### Crystals of space group Pm that contain nitrogen: selection by band gap

To identify which of 12 crystals of space group Pm that contain nitrogen had a band gap of 3.835 eV within 0.100 eV, the candidates were calculated individually with LDA in SIESTA 5.4.2. The crystal structures had been relaxed beforehand with PBE.

The following table gives the mean atomic mass of each candidate, which was known before the search began.

```
candidate   mean atomic mass (u)
AlGaIn2N4                  47.80
Al3InAs2N2                 46.70
Si3Ge3N8                   29.59
YAlB2N4                    24.19
ScAl2GaN4                  28.08
Si5GeN8                    23.22
Al3InP2N2                  35.72
AlInB2N4                   27.43
AlGaInBN4                  34.80
Al3InAsPN2                 41.21
B3As3N8                    26.38
Al2GaInPN3                 38.94
```

For crystals of space group Pm that contain nitrogen, previous results indicated that the mean atomic mass and the band gap mostly moved in opposite directions, those with a higher mean atomic mass having a smaller band gap. This informed the selection.

The first calculation, for B3As3N8, yielded 0.857 eV. Being too low, the result led to the choice of Si5GeN8, a crystal with a lower mean atomic mass of 23.22 u, which yielded 3.775 eV. This crystal matched the target of 3.835 eV, and the search ended after two runs.